Calculations with PBEsol in VASP 6.6.1 determine at which biaxial strain in the (010) plane the density of KLiTa2O6 (C2) comes to 6.16 g/cm³ within 0.01 g/cm³. The available settings are limited to -1, 0, +1 and +2 %.

Our starting point is 0 %, with a result of 6.08 g/cm³. So far the result is too low. From physics, stretching a crystal usually lowers its density. This points to −1 %, and the run gives 6.16 g/cm³. The search therefore ends after two runs, since the result falls within the tolerance.